# Maximum zone-centre phonon frequency without LO shift across crystals of space group P3m1

This page tracks a search among 14 crystals of space group P3m1. The goal is a maximum zone-centre phonon frequency without LO shift of 482.2 cm⁻¹, give or take 10.0 cm⁻¹. Candidates are calculated one by one with MACE-MPA-0 in MACE.

We already have bulk moduli for all candidates from earlier calculations. They are listed below.

| candidate | bulk modulus (GPa) |
|---|---|
| HfMoC | 213.2 |
| Ni2Ru5Si2Ge2 | 221.0 |
| HfNb2CN2 | 311.0 |
| Zr3Al2MoN2 | 137.3 |
| AlIn5As2P4 | 63.5 |
| ZrMoCN | 235.5 |
| SrZnAl2As | 40.2 |
| Si3Ge2Sn2C3 | 103.3 |
| Ti2TaCN2 | 276.5 |
| Ti3Al2MoN2 | 178.3 |
| Ti2TaWN4 | 332.8 |
| LaGd3S6 | 65.4 |
| In6AsP2N3 | 74.8 |
| Al3Pt4Ir | 196.1 |

We pick candidates using earlier results for crystals of space group P3m1. In that group, bulk moduli and maximum zone-centre phonon frequencies without LO shift mostly rise together.

1. The first candidate is HfNb2CN2. Its maximum zone-centre phonon frequency without LO shift comes out as 568.8 cm⁻¹.
2. This is too high. So we pick a crystal with a lower bulk modulus: ZrMoCN, at 235.5 GPa. It gives 477.5 cm⁻¹.

This crystal meets the target of 482.2 cm⁻¹ within the tolerance. We stop here, after two runs.